# Which biaxial strain in the plane normal to [110] gives LaSb (rock salt) the shortest interatomic distance I want

I wanted the biaxial strain in the plane normal to [110] at which LaSb (rock salt) has a shortest interatomic distance of 3.232 Å, to within 0.002 Å. To find it, I ran PBEsol in the unnamed code. The only settings available for runs are -1.2, -0.87, 0 and +1.36 %.

I started at 0 %, which gives 3.226 Å. The result so far is too low. Since stretching a crystal usually moves its atoms apart, I moved to +1.36 %, which gives 3.231 Å. That is within the tolerance, so the search ends here.